The question is at which share of In replaced by Sc the mean nearest-neighbour distance of InN (rock salt) reaches 2.327 Å, within 0.007 Å. Calculations with PBE in SIESTA answer it. The permitted settings are 0, 25, 50, 75 and 100 %. Runs at other settings are not possible.

A first calculation at 50 % yields 2.313 Å. The target is higher. With one run only, the way to go is unclear. The next run is at 25 %. It gives 2.349 Å. The results for 25 % and 50 % straddle 2.327 Å. The two settings are neighbours, so no setting lies between them. Neither result is close enough. The closest setting is 50 %, with a value of 2.313 Å. The target would be reached at about 40 % on a straight line.